At which share of As replaced by Sb does the volume per atom of TaAsO4 (Pnna) come to 14.13 Å³ within 0.02 Å³? This was determined from a series of PBE calculations performed with the unnamed code. Runs are available at 0, 25, 50, 75 and 100 % and at no other settings.

Starting at 0 %, we obtain 13.79 Å³. An undershoot at the very first run, which used the outermost setting, leaves a single direction open. Moving one step in that direction, to 25 %, gives 13.85 Å³. The last step went in the right direction but not far enough, so the next run was made further on, at 50 %. It gives 13.92 Å³. This moves towards the target but does not reach it. Continuing in the same direction to 75 % yields 14.02 Å³. As the value moved towards the target without reaching it, we went on to 100 %, where the result is 14.13 Å³. This lies within the tolerance, and the search ends here.

The following table gives every run mentioned above, in the sequence in which the runs were carried out.

```
share replaced (%)  volume per atom (Å³)
0                                  13.79
25                                 13.85
50                                 13.92
75                                 14.02
100                                14.13
```